### Finding the biaxial strain in the (001) plane at which PtIrSi2 (P2_1/m) reaches a chosen mean nearest-neighbour distance

We wish to determine the biaxial strain in the (001) plane that brings the mean nearest-neighbour distance of PtIrSi2 (P2_1/m) to 2.409 Å, to within 0.001 Å. The calculations are made in VASP with PBE. It should be kept in mind that runs are possible at -3.6, -2.4, -1.2 and 0 % and at no other settings.

We begin at −1.2 % and obtain 2.419 Å. Our result is too high, and we use what is known to decide the next step. As stretching a crystal usually moves its atoms apart, the appropriate setting is −2.4 %. With it we obtain 2.414 Å. Assuming a straight line through the two most recent points, we expect the target at about −3.6 %. The run at −3.6 %, the nearest available setting, gives 2.409 Å. The result meets the target of 2.409 Å within the tolerance, and no further runs are needed.